Sought: one of 10 crystals that contain copper with a Young's modulus of 48.2 GPa, within 4.0 GPa. Candidates are calculated one at a time with MACE-MPA-0 in MACE 0.3.16.

The table gives the volume per atom of every candidate from earlier calculations.

```
candidate      structure  volume per atom (Å³)
CoCuSn8             C222                 23.49
MgCdCu4Si2Se8         Pm                 22.92
LiCuBi2S6             R3                 21.72
YCoCuP2            I-4m2                 14.45
MgCd3Cu8           P-4m2                 14.83
Al3NiCu2           P-3m1                 12.66
Ti3Al2Cu2           I4mm                 14.87
ZnCu7               P2/m                 12.27
Cu2GeSe3              Cm                 22.39
CdCu2SiSeS3           Cm                 20.51
```

Within crystals that contain copper, earlier results show volume per atom and Young's modulus mostly moving in opposite directions, a larger volume per atom with a lower Young's modulus. This guides the search.

The first candidate is Ti3Al2Cu2, with a Young's modulus of 157.1 GPa. Too high. Next is a crystal with a larger volume per atom: CoCuSn8, at 23.49 Å³. It gives 47.3 GPa. This meets the target within the tolerance, so the search ends here with this crystal.